## A target maximum zone-centre phonon frequency without LO shift among crystals of four elements

Which of 17 crystals of four elements has a maximum zone-centre phonon frequency without LO shift of 845 cm⁻¹, within 30 cm⁻¹? We calculate the maximum zone-centre phonon frequency without LO shift for one candidate at a time with PBEsol in VASP 6.6.1.

Known values of the volume per atom from earlier calculations are given for all candidates in the table below.

```
candidate           volume per atom (Å³)
Ba2ScNbO6 (Fm-3m)                 13.738
AlIn3Sb2P2 (Amm2)                 28.365
Na2TaNbO6 (Pmm2)                  12.331
K4Ag2BiAs (Amm2)                  31.913
ScPb2SbO6 (Fm-3m)                 13.165
AlIn3As3P (Pm)                    26.039
Al3AsPN (P3m1)                    17.563
GaSb3As3P (Pmm2)                  23.448
Al3GaIn2N6 (P3m1)                 12.220
AlGaIn2Sb4 (Pmm2)                 31.665
CsLaSn2O6 (P4/mmm)                13.877
Ti2SiSnO8 (Pmmm)                  10.277
SrZnAsF (P4/nmm)                  18.730
NbVBC (P3m1)                      10.280
Na3Ag3I2O2 (P-4m2)                19.319
CdPb3Te2Se2 (R3m)                 29.159
GaBAsN (R3m)                      12.714
```

For crystals of four elements, earlier results link a larger volume per atom to a lower maximum zone-centre phonon frequency without LO shift in most cases. The choice of candidates follows this rule.

Starting with SrZnAsF, we get 293 cm⁻¹. The result falls short of the target. We pick a crystal with a smaller volume per atom, Ti2SiSnO8 at 10.277 Å³, and obtain 857 cm⁻¹. The result matches the target of 845 cm⁻¹, so this is the crystal sought. The search ends after two runs.